## Identification of a crystal with a prescribed Debye temperature among crystals of three elements

To identify which of 13 crystals of three elements reaches a Debye temperature of 314 K within 20 K, the Debye temperature is calculated candidate by candidate with PET-OMat-S as implemented in UPET 0.3.1. Values of the volume per atom are available from earlier calculations for all candidates and are collected in the table below.

| candidate | structure | volume per atom (Å³) |
|---|---|---|
| FeNi2Pd | Pmm2 | 12.26 |
| Al3Ga4N7 | R3m | 11.28 |
| InAlSb2 | P-4m2 | 33.20 |
| Zr2RuN3 | P-3m1 | 11.19 |
| CdCo4O5 | I-4m2 | 13.09 |
| NbAl10W | P312 | 15.83 |
| In7As3P4 | R3m | 27.79 |
| WMoO6 | Cmmm | 15.41 |
| Ti3Ta5C4 | P3m1 | 13.51 |
| GeSn3C2 | P6_3mc | 20.28 |
| Al2TeS | P4/mmm | 21.81 |
| Ge2TeS | P4/mmm | 24.02 |
| Ga5AsP4 | R3m | 21.43 |

For crystals of three elements, it is known from earlier results that the Debye temperature is mostly lower where the volume per atom is larger. This relation served as a guide in the search. A value of 275 K is found for the first candidate, Ge2TeS. This result is too low, so a crystal with a smaller volume per atom is taken next: Al2TeS, with a volume per atom of 21.81 Å³. It gives 304 K. This crystal meets the target within the tolerance and is thus the one being looked for.